We searched for the strain along the line at right angles to a shortest lattice vector under uniaxial stress that brought the electron affinity of GaTe (single layer) to 3.62 eV, within 0.01 eV, using PBEsol+D3(BJ) calculations in SIESTA. Runs were limited to 0, +1, +2 and +3 %, and the answer was sought among these settings only.

The search began with a run at 0 % and a result of 3.57 eV. The first result, obtained at the end of the available range, was too low. Only one direction was left to search, and +2 % was tried next. It gave 3.66 eV.

Drawing a straight line through the last two results gave about +1.1 % for the target. The run at +1 %, the nearest possible setting, gave 3.62 eV. This met the requirement, and no further runs were made.